**Finding the pressure at which YSb (rock salt) reaches a target lattice parameter a**

The aim of this numerical experiment is to find the pressure at which the lattice parameter a of YSb (rock salt) reaches 6.036 Å, within 0.006 Å, using PBEsol calculations in VASP 6.6.1. Within the present set of calculations, the setting can take only the values 0, 1.5, 3 and 4.5 GPa, and values in between are not accessible.

The search opens with a run at 4.5 GPa, which gives 5.995 Å.

As the current result is too low and pressure usually shortens the lattice parameters, the search continues on the side this indicates, with 3 GPa. That run gives 6.032 Å. Since this falls inside the tolerance, the search ends, after two runs in total.